At which number of layers does the ionisation energy of MoSe2 (P6_3/mmc) come to 5.22 eV, within 0.02 eV? Calculations with HSE06@PBE, run in GPAW, are used to find out. Structural relaxation was carried out separately, with PBE+D3(BJ), before these values were calculated. The settings open to calculation are limited to 1, 2, 3 and 5 layers.

Starting at 5 layers, the result is 5.04 eV.

With the first result too low at an end of the range, only one side of the settings was left to try. Setting 3 layers came next and yielded 5.10 eV.

Continuing in the same direction, the next run at 2 layers gives 5.22 eV.

This meets the target within the tolerance, so the search is complete after three runs.

For reference, the runs are summarised here in the sequence in which they were made.

| layers | ionisation energy (eV) |
|---|---|
| 5 | 5.04 |
| 3 | 5.10 |
| 2 | 5.22 |